Calculations with r2SCAN in the unnamed code are used to find the biaxial strain in the (001) plane at which the in-plane stress of MgZnO2 (P-4m2) equals 1.555 GPa to within 0.200 GPa. Only the settings -1.5, -0.75, +0.75 and +1.5 % were available for the runs.

Starting at -0.75 %, the calculation gives -0.808 GPa.

It is known that more stretching needs more tensile stress. With the present value too low, the next run therefore uses +1.5 %, which yields 1.415 GPa. Here the tolerance is met, and the search stops after two runs in total.